In this exercise we search among 11 crystals that contain aluminium for one whose formation energy is -1.47 eV/atom within 0.07 eV/atom. Each candidate is calculated in turn with vdW-DF-cx in SIESTA.

Each candidate is listed below together with its mean atomic mass, which is known beforehand.

```
candidate   structure  mean atomic mass (u)
AlInO2         P4/mmm                 43.45
Al3In3Ni2        P2/m                 67.85
ZnAl2S4        spinel                 35.37
Al3CuP2Se2      P-4m2                 45.55
Al3Ni2Cu3        C2/m                 48.62
Sc2Al3InN6         Cm                 30.81
YAlO3            R-3c                 32.78
AlAgO2         P4/mmm                 41.71
Al3PN2           P3m1                 23.32
YSc2AlN4         P2/m                 32.73
Al4SbAs2P         R3m                 51.31
```

For crystals that contain aluminium, earlier results indicate that mean atomic mass and formation energy mostly rise together: those with a higher mean atomic mass tend to have a higher formation energy. We let this steer the search.

The first candidate is YSc2AlN4, and its formation energy comes out as -1.97 eV/atom. That falls short, so we pick a candidate with a higher mean atomic mass, namely AlAgO2 (41.71 u), which yields -1.47 eV/atom. We have therefore found the crystal we were looking for, after two runs in total.